# Value of thickness of a film with (10-11) faces giving a required surface energy for MoB2 (P6/mmm)

At which thickness of a film with (10-11) faces does the surface energy of MoB2 (P6/mmm) reach 1.116 J/m², within 0.020 J/m²? Calculations with r2SCAN in VASP 6.6.1 answer this. The settings open to calculation are 4.1, 6.1, 8.2 and 10.2 Å, and no others.

A first run at 8.2 Å yields 1.027 J/m². This is too low, and one run does not show which way to go. A second run at 4.1 Å gives 1.410 J/m². The target is enclosed by the runs at 4.1 Å and 8.2 Å. The run at 6.1 Å yields 1.117 J/m². This meets the target within the tolerance. The search ends after three runs.